Let me now determine at which biaxial strain in the (100) plane the band gap of GaPb2SbO6 (P4/mmm) equals 0.222 eV to within 0.006 eV. I calculate it with PBE, running CP2K. I can only run the calculation at -2, -1, 0 and +2 %, so I will restrict the search to these settings.

The first run, at 0 %, gives 0.199 eV.
Too low, then. I do not yet know which way to move, so I try +2 %, which gives 0.000 eV.
Wrong direction, then. At −1 %, on the other side, the result is 0.220 eV.
This is near enough to 0.222 eV, and the search is finished.